Finding the pressure that gives Zr3HfO8 (P4/mmm) a chosen density

The question here is at which pressure the density of Zr3HfO8 (P4/mmm) reaches 7.73 g/cm³, within 0.01 g/cm³. We answer it with LDA calculations in Quantum ESPRESSO. The choice is limited to 0, 1.5, 3, 4.5 and 6 GPa. Runs at other settings are not possible.

The first run, at 3 GPa, gives 7.69 g/cm³. The result so far is too low, and pressure raises the density. On that basis the search continues with 6 GPa, which returns 7.77 g/cm³. The last two points, joined by a straight line, suggest about 4.5 GPa. We take the nearest available setting, 4.5 GPa, which gives 7.73 g/cm³. With this result inside the tolerance, the search is complete. It took three runs in total.

The runs discussed above are listed in the table that follows, in the order they were performed.

```
pressure (GPa)  density (g/cm³)
3                          7.69
6                          7.77
4.5                        7.73
```